This section looks for the share of Al replaced by Ga at which the lattice parameter c of BaAl2O4 (P6_322) comes to 9.06 Å (to within 0.01 Å). The calculations use SevenNet-0+D3(BJ) in SevenNet 0.13.0. Runs are possible at 0, 25, 50, 75 and 100 % and at no other settings.

We begin at 75 %, which gives 9.13 Å. The result exceeds the target, but it does not tell us which way to go. A second run at 50 % gives 9.06 Å. The result falls within the tolerance, so no further runs are needed. In all, two runs were made.